Here it is shown how one of 9 crystals of three elements can be found with a transverse speed of sound within 0.070 km/s of 3.527 km/s. Each calculation is made with PET-OMat-S in UPET and covers a single candidate. For each candidate, the mean nearest-neighbour distance has been calculated before. The values are as follows.

| candidate | structure | mean nearest-neighbour distance (Å) |
|---|---|---|
| Cr6InSi | Pm-3 | 2.2119 |
| CaCu4Sb12 | Im-3 | 2.7503 |
| Sc5AlN6 | P31m | 2.0646 |
| In6SbAs5 | P3m1 | 2.6922 |
| TaNbSi2 | P4/mmm | 2.5812 |
| Co5RuW2 | Amm2 | 2.5316 |
| Ta3AlRu2 | P4/mmm | 2.7604 |
| CdCuS2 | P3m1 | 2.3585 |
| FeCoPt2 | R-3m | 2.6685 |

In earlier results for crystals of three elements, crystals with a larger mean nearest-neighbour distance mostly showed a lower transverse speed of sound. Candidates are therefore picked with this trend in mind. To begin with, the transverse speed of sound of TaNbSi2 is calculated. It is 2.304 km/s. A smaller mean nearest-neighbour distance should bring the value up, so Cr6InSi is chosen, with 2.2119 Å. Its result is 3.484 km/s. With this crystal the target is reached, so no further candidates need to be calculated.